The target is a density of 6.42 g/cm³ for GeSn4C3 (P3m1), within 0.01 g/cm³. The corresponding biaxial strain in the (11-20) plane is located by a sequence of PET-MAD-S 1.6 calculations in UPET 0.3.1. Runs can be performed at -1.5, -0.75, 0, +0.75 and +1.5 % and at no other settings.

At 0 %, the first calculation yields 6.52 g/cm³. The current value is too high. It is known that stretching a crystal usually lowers its density. The search therefore moves to +0.75 %, which yields 6.46 g/cm³.

From a linear estimate based on the last two runs, the target lies at about +1.25 %. The next run is therefore made at +1.5 %, the nearest available setting, and gives 6.40 g/cm³. The available settings do not include one that reaches 6.42 g/cm³ within the tolerance. The results for the neighbouring settings +0.75 % and +1.5 % lie on either side of it, with +1.5 % the closer at 6.40 g/cm³. Linear interpolation between these results gives about +1.25 %.